# The biaxial strain in the (001) plane at which Ge2BiSbTe5 (Cm) reaches the wanted band gap

We looked for the biaxial strain in the (001) plane that brings the band gap of Ge2BiSbTe5 (Cm) to 0.284 eV, with a tolerance of 0.005 eV, using HSE06 in VASP 6.6.1. The geometries were relaxed first, using r2SCAN, and then kept fixed for these calculations. Our choice was restricted to the settings we could actually run, which were -2.25, -1.5, -0.75 and 0 %.

At 0 %, the result is 0.265 eV. The value from the first run, at the extreme setting, was too low. With only one direction left to go, we moved on to -1.5 %. This run gave 0.323 eV. Following a straight line through the two latest points, the target should be at roughly -0.49 %. At -0.75 %, the closest setting available, we get 0.284 eV. We stopped here, since this result is within the tolerance. In total the search took three runs.

The table that follows gives each of these runs in the order they were performed.

```
strain (%)  band gap (eV)
0                   0.265
-1.5                0.323
-0.75               0.284
```